### Pressure as a means of adjusting the minimum direct gap of BaIBr (half-Heusler)

We sought the pressure at which the minimum direct gap of BaIBr (half-Heusler) reaches 5.18 eV, within 0.01 eV, using HSE06 calculations in Quantum ESPRESSO 7.5. Structural relaxation was carried out earlier with a separate method, PBEsol. No setting other than 0, 2, 4 and 8 GPa is accessible to the calculations.

The starting point was 0 GPa, which gave 5.23 eV. Starting at the limit of the range, the first run gave too high a value. The remaining settings all lie on one side of it. Of these, 4 GPa comes next. Its run gives 5.13 eV. Drawing a straight line through the last two results gives about 2.0 GPa for the target. The closest setting available, 2 GPa, gave 5.18 eV. This lies within the tolerance of the target value. No further runs are needed.